### Adjusting thickness of a film with (110) faces to reach a target band gap for BeO (P4_2/mnm)

At which thickness of a film with (110) faces does the band gap of BeO (P4_2/mnm) reach 5.373 eV, within 0.020 eV? I answer this with PBEsol calculations in the unnamed code. Only the following settings can be used for a run: 4.9, 8.2, 11.4 and 14.7 Å.

The run at 11.4 Å comes first and gives 5.472 eV. That is too high, and one run does not tell me which way to go, so I make a second run at 14.7 Å. It gives 5.494 eV. Since the result moved away from the target, I go the other way, to 4.9 Å, and get 5.106 eV. The target lies between the results at 4.9 Å and 11.4 Å, so I run at 8.2 Å, which lies between them. It gives 5.374 eV. The search is complete after four runs, as the result falls within the tolerance.

For reference, here are all the runs from this workflow in the order in which they were carried out.

```
thickness (Å)  band gap (eV)
11.4                   5.472
14.7                   5.494
4.9                    5.106
8.2                    5.374
```